# Reaching a target band gap in TaAsO4 (Cmmm) by adjusting the pressure

Which pressure gives TaAsO4 (Cmmm) a band gap of 0.88 eV, within 0.01 eV? Calculations with LDA, carried out in SIESTA 5.4.2, settle this. The accessible settings are limited to 0, 1.5, 3 and 4.5 GPa.

At 0 GPa, the first calculation gives 0.92 eV.
The opening run, at an outermost setting, returned a value above the target. All remaining candidates lie on one side of it. The search continues with 3 GPa, which gives 0.82 eV.
A linear estimate based on the two most recent runs gives about 1.2 GPa. The nearest setting available is 1.5 GPa, and the result there is 0.88 eV.
With this value the target is reached within the tolerance. The search is complete.